For SnO2 (rutile), the aim is a volume per atom of 12.35 Å³ within 0.02 Å³. The biaxial strain in the (100) plane is varied, and each setting is calculated with PBEsol in the unnamed plane-wave code. We were able to run the calculations at -3, -1.5, 0, +1.5 and +3 %, and at no other settings.

At 0 %, the starting point, the result is 12.18 Å³. Because stretching a crystal usually gives it more volume, a result that is too low tells us which side of the range to try next. We therefore choose +1.5 % and obtain 12.30 Å³. The change was in the right direction but too small, so we go on to +3 % and obtain 12.41 Å³. The target of 12.35 Å³ lies between the results for +1.5 % and +3 %. These are neighbouring settings, and neither is within the tolerance, so the search stops without a match. Of the two, +1.5 % is closer, at 12.30 Å³. Drawing a straight line between the results, the target would be reached at about +2.2 %.

The runs are gathered below in the order they were performed.

```
strain (%)	volume per atom (Å³)
0	12.18
1.5	12.30
3	12.41
```